Target mean nearest-neighbour distance of BN (single layer) and the corresponding biaxial strain in its plane

This memo sets out a search for the biaxial strain in its plane giving BN (single layer) a mean nearest-neighbour distance of 1.4548 Å within 0.0020 Å, using MACE-MPA-0 calculations in MACE 0.3.16. Calculations can only be run at the following settings: 0, +0.75, +1.5 and +2.25 %.

Starting at 0 %, the value obtained is 1.4439 Å. Because stretching a crystal usually moves its atoms apart, a value that is too low points towards +1.5 %. That setting is run next and yields 1.4655 Å. The last two runs, joined by a straight line, point to about +0.76 %. The run at +0.75 %, the nearest available, gives 1.4547 Å. This is within tolerance of the target, so the search ends after three runs.